## Screening films that contain oxygen by electron affinity

Among 10 films that contain oxygen, we seek one whose electron affinity is 4.436 eV within 0.100 eV, calculating candidates one by one with PBEsol in GPAW 26.7.0. Previous calculations provide the band gap for all of the candidates. These values are given below.

```
candidate,crystal structure,film,band gap (eV)
BeO(110),P4_2/mnm,11.4 Å,1.462
NiWO4(001),P2/c,4.9 Å,0.489
Mg5ZnO6(100),C2/m,6.3 Å,3.042
BaO2(001),I4/mmm,13.5 Å,2.099
MgO(10-10),wurtzite,14.3 Å,2.899
Zn5S3O2(110),–,"10 Å, O at the surface",1.208
Sc2Si2O7(110),C2/m,10.2 Å,4.229
ZnCdO2(11-20),P3m1,10.1 Å,0.648
SrHf2PbO6(100),I-42m,5.7 Å,3.721
Y3ScO6(0001),–,"10 Å, Sc at the surface",3.244
```

Which candidate to try is decided with reference to films that contain oxygen, for which earlier work shows that a larger band gap is mostly accompanied by a smaller electron affinity. The first candidate is Y3ScO6(0001), whose electron affinity comes out at 1.769 eV. The next candidate, ZnCdO2(11-20), has a smaller band gap, namely 0.648 eV, since the last result was too low. Its value is 5.151 eV. Of the candidates not yet calculated, Zn5S3O2(110), with a band gap of 1.208 eV, lies nearest to the linear estimate of 1.197 eV. It gives 4.300 eV. The results so far, read alongside the rule that has steered the search, suggest that the desired crystal should have a band gap between 0.648 eV and 1.208 eV. No untried candidate lies in this interval, so the search ends here after three runs, the closest result having been 4.300 eV, for Zn5S3O2(110).